Which of 11 crystals of four elements has a shear modulus of 87.6 GPa within 4.0 GPa is determined by PET-MAD-S 1.6 calculations in UPET 0.3.1, one candidate at a time. Each candidate's mean nearest-neighbour distance, as obtained in earlier calculations, is given in the table.

```
candidate   structure  mean nearest-neighbour distance (Å)
AlGa5As2P4       P3m1                                2.351
Ga3In2As4N        R3m                                2.344
YAl3In2N6        P3m1                                2.170
ZrHfVN3         P-3m1                                2.185
Ta3V3GaGe          R3                                2.541
BaSrHgAs2        P3m1                                3.029
Cd2HgSeS2          Cm                                2.567
Al3Ga2AsP4         Cm                                2.374
Sr2VInO6       P4/mmm                                2.093
InBSbP           Pmm2                                2.214
ScAl2GaN4       P-42m                                1.939
```

Among crystals of four elements, a larger mean nearest-neighbour distance has mostly gone with a lower shear modulus in earlier results. The search uses this as a guide.

We start with Ga3In2As4N, which gives 37.0 GPa. To raise the result, ScAl2GaN4 is chosen for its smaller mean nearest-neighbour distance of 1.939 Å. It gives 89.1 GPa. This is within tolerance of the target, 87.6 GPa, so this crystal is the one sought. The search took two runs.